Tuning the density of LaAlO3 (cubic perovskite) by means of the share of La replaced by Y

Target: a density of 6.425 g/cm³ for LaAlO3 (cubic perovskite), within 0.050 g/cm³. The setting varied is share of La replaced by Y, and each run is carried out with SevenNet-0+D3(BJ) in SevenNet 0.13.0. The workflow supports runs at the following settings only: 0, 25, 50, 75 and 100 %.

Starting at 100 % gives a value of 5.413 g/cm³.

With the first run at the limit of the range giving too low a value, the remaining settings all lie on one side of it. Of these, 50 % is taken next. The result is 6.002 g/cm³.

Drawing a straight line through the two most recent points suggests about 14 %. The closest setting that can be used is 25 %, yielding 6.283 g/cm³.

The step was not large enough. Going on to 0 % gives 6.556 g/cm³.

As the neighbouring settings 0 % and 25 % bracket 6.425 g/cm³ but both miss the tolerance, the search closes without a result. The nearest value is 6.556 g/cm³, obtained at 0 %, and a straight line between the two results meets the target at approximately 12 %.